The aim was to find the share of Sn replaced by Pb at which the volume per atom of SnSe (rock salt) reached 28.4 Å³, within 0.1 Å³. This was done with PBEsol calculations in VASP 6.6.1. Runs could be performed only at 0, 25, 50, 75 and 100 %.

A first run was made at 75 % and gave 27.9 Å³. The value was too low. Since one run alone did not show which way to go, a second run followed at 50 %, giving 27.5 Å³. The change had been in the wrong direction, so 100 %, on the opposite side, was tried next and gave 28.4 Å³. That value was close enough to 28.4 Å³, and no further runs were made. In total the search took three runs.